## Matching a wanted shear modulus within a set of crystals of space group Cmc2_1 that contain phosphorus

Among 9 crystals of space group Cmc2_1 that contain phosphorus, we look for one whose shear modulus is 15 GPa, to within 3 GPa. Each candidate is calculated separately with PET-OMat-S, using UPET.

From earlier calculations, the mean nearest-neighbour distance of each candidate is already known. The values are listed below.

| candidate | mean nearest-neighbour distance (Å) |
|---|---|
| Al3PN2 | 1.9929 |
| B3P2N | 1.7169 |
| Al3AsP2 | 2.3990 |
| Al3As2P | 2.4159 |
| Sr2ZnAsP | 2.7448 |
| GaIn2P3 | 2.4499 |
| Al3P2N | 2.0809 |
| Al2InP3 | 2.4119 |
| Ba2PbP2 | 2.9493 |

To choose among the candidates, we use a trend seen in earlier results for crystals of space group Cmc2_1 that contain phosphorus: those with a larger mean nearest-neighbour distance mostly show a lower shear modulus.

Our starting candidate is Al3As2P. Its shear modulus turns out to be 42 GPa.

We are above the target, and a crystal with a larger mean nearest-neighbour distance comes next: Sr2ZnAsP, at 2.7448 Å. Its result is 27 GPa.

That lies above the target, so we look for a larger mean nearest-neighbour distance. The choice is Ba2PbP2, whose mean nearest-neighbour distance is 2.9493 Å, and the result is 14 GPa.

This is close enough to the target, so we have found the crystal in question.